At which strain along [001] under uniaxial stress does AlTc2 (I4/mmm) reach a volume per atom of 13.876 Å³, within 0.004 Å³? We answer this with r2SCAN calculations in VASP. The available settings are -2.25, -1.5, -0.75 and 0 %, and runs are limited to these.

First, at 0 %: 13.905 Å³. Next comes -0.75 %, chosen because stretching a crystal usually gives it more volume and the value so far is too high. This run gives 13.877 Å³. That is close enough to the target of 13.876 Å³, and the search stops here.